**The share of F replaced by H that brings NaF (rock salt) to the wanted mean nearest-neighbour distance**

I search for the share of F replaced by H that gives NaF (rock salt) a mean nearest-neighbour distance of 2.32 Å, within 0.01 Å. The runs use PET-OMAD-S in UPET. The available runs cover 0, 25, 50, 75 and 100 %, with nothing in between.

I start at 50 % and get 2.35 Å.

The value lies above the target. To find the direction, I add a run at 25 %, which gives 2.34 Å.

The value moves toward the target without reaching it, so I go on to 0 % and get 2.32 Å.

That result is close enough to 2.32 Å, and the search ends after three runs.